### Finding the biaxial strain in the (11-20) plane that gives Ti2SiN (R-3m) the wanted mean nearest-neighbour distance

At which biaxial strain in the (11-20) plane does the mean nearest-neighbour distance of Ti2SiN (R-3m) reach 2.2384 Å, within 0.0007 Å? To answer this, we ran r2SCAN calculations in VASP. Keep in mind that results exist only at 0, +0.75, +1.5 and +2.25 %.

We start at +0.75 %, which gives 2.2397 Å. The value so far is too high. Since stretching a crystal usually moves its atoms apart, the next setting to try is 0 %, which gives 2.2362 Å. The results for 0 % and +0.75 % bracket the target of 2.2384 Å, and there is no setting between them. Neither is within the tolerance, so the search stops without a match. The nearest result is 2.2397 Å, from +0.75 %. Connecting the two results by a straight line, the target is met at about +0.47 %.